Calculations with PBE in Quantum ESPRESSO are used to find which of 10 films that contain molybdenum has a net spin moment per atom of 0.39 μB. Candidates are taken one by one, and a deviation of up to 0.04 μB is accepted.

For each candidate, the density of states near the Fermi level is already known from previous calculations. The table lists these values.

```
candidate        crystal structure                     film  DOS within 0.2 eV of the Fermi level (states/eV per atom)
FeMo2As3(001)                    –  10 Å, Fe at the surface                                                       0.80
FeCo2Ni2Mo(001)                  –  12 Å, Mo at the surface                                                       1.15
FeMo(110)                        –   9 Å, Fe at the surface                                                       1.05
VWMoSi2Ge(100)                   –    8 Å, V at the surface                                                       0.78
VMo2N3(101)                      –    8 Å, V at the surface                                                       0.44
FeWMo(001)                       –   13 Å, W at the surface                                                       0.86
CoMoSi(110)           half-Heusler                    5.9 Å                                                       0.62
Fe2MoB4(001)                  Immm                   18.9 Å                                                       0.52
Cs2MoCl6(111)                Fm-3m                   12.2 Å                                                       0.79
TiMo2N3(101)                     –   8 Å, Ti at the surface                                                       0.53
```

For films that contain molybdenum, earlier results show that the net spin moment per atom is mostly larger where the density of states near the Fermi level is higher. This helps in choosing which candidate to try.

The first calculation, for VWMoSi2Ge(100), gives 0.15 μB.

Since the value is too low, FeMo2As3(001) is chosen next for its higher density of states near the Fermi level, 0.80 states/eV per atom. It gives 0.41 μB.

That matches the target of 0.39 μB, so this is the crystal sought. The search stops here.